The question now is at which share of Al replaced by Zn the lattice parameter c of Al5GaSbAs3P2 (Cm) reaches 9.6908 Å, to within 0.0050 Å. I answer it with MACE-MPA-0 calculations in MACE 0.3.16. Runs are possible at 0, 6.67, 10 and 20 %, and at no other settings.

My first calculation is at 10 %. It gives 9.7022 Å. That is too high, and a single run does not tell me which way to go, so I try 6.67 % next. This gives 9.6877 Å. This is near enough to 9.6908 Å, and the search is finished.